Finding the strain along [100] under uniaxial stress that gives TiTaC2 (P4/mmm) a chosen density

The question here is at which strain along [100] under uniaxial stress the density of TiTaC2 (P4/mmm) reaches 9.679 g/cm³, within 0.006 g/cm³. I answered it with PET-OMat-S calculations in UPET. Results can be computed for 0, +0.8, +1.6 and +2.4 %, but not for any other setting.

The search begins at 0 %. Here the result is 9.765 g/cm³.

So far the result is too high. Since stretching a crystal usually lowers its density, the next setting should be +1.6 %. The run with +1.6 % gives 9.683 g/cm³.

The result matches 9.679 g/cm³ within the tolerance. So the search stops after two runs.